## Which of the crystals of space group P4/mmm has the formation energy we need

To find a crystal with a formation energy of -1.916 eV/atom (within 0.080 eV/atom) among 10 crystals of space group P4/mmm, I ran PBEsol calculations in the unnamed code, one candidate after another. The table below gives the mean nearest-neighbour distance for each candidate, taken from earlier calculations.

```
candidate	mean nearest-neighbour distance (Å)
Al4Ni5Cu	2.458
CoRuMo2	2.626
NbAl5Ni4	2.510
V5Mo3	2.609
InMo3	2.733
CoNi2Cu4Pt	2.500
Ta2RuW	2.748
Mg2ZnCdO4	2.197
Mn4FeCo3	2.422
Zr2HfTiN4	2.236
```

Past results for crystals of space group P4/mmm show the mean nearest-neighbour distance and formation energy rising together for the most part, with a larger mean nearest-neighbour distance generally meaning a higher formation energy. That shaped the order of the search.

1. I started with Al4Ni5Cu, which came out at -0.549 eV/atom.
2. With the result too high, I turned to Mg2ZnCdO4, which has a smaller mean nearest-neighbour distance (2.197 Å), and obtained -1.888 eV/atom.

So this is the crystal in question, and the search ended after two runs.